Finding the biaxial strain in the (0001) plane at which BN (P6_3/mmc) reaches a set density

Using GFN1-xTB in tblite 0.8.0, runs at several settings of biaxial strain in the (0001) plane are made until the density of BN (P6_3/mmc) lies within 0.006 g/cm³ of 2.284 g/cm³. At settings other than -1, 0, +1 and +2 %, no runs are possible.

Starting at 0 %, the result is 2.242 g/cm³.

Next step: -1 %, chosen because the value is too low and stretching a crystal usually lowers its density. This run gives 2.282 g/cm³. Here the result meets the target of 2.284 g/cm³ within the tolerance, and the search is finished.